Among 13 crystals of space group R3m that contain chlorine, I want one whose volume per atom is 23.133 Å³, within 0.900 Å³. I run PBE in CP2K 2026.2, one candidate after another. The table gives the known mean atomic mass of every candidate.

```
candidate     mean atomic mass (u)
LiCuBrCl                        46
CsRbICl                         95
NaLiICl                         48
CsPbCl3                         89
CsKICl                          84
CsRbPtBr3Cl3                    84
Rb2PtBr3Cl3                     79
Cs2GaTlCl3F3                    70
Au2PCl                         115
Cs2PtBr3Cl3                     90
Hg2BiCl                        161
CsLiICl                         76
KClO3                           25
```

For crystals of space group R3m that contain chlorine, I know from earlier results that the volume per atom is mostly larger when the mean atomic mass is higher. I pick candidates accordingly.

CsRbICl comes first. It gives 48.586 Å³. Too high. Moving to a lower mean atomic mass, the next choice is KClO3 (25 u), which yields 18.137 Å³. The last two results, joined by a straight line, point to a mean atomic mass of about 36 u. I pick LiCuBrCl, at 46 u, and get 22.519 Å³. That matches 23.133 Å³, so the search ends here.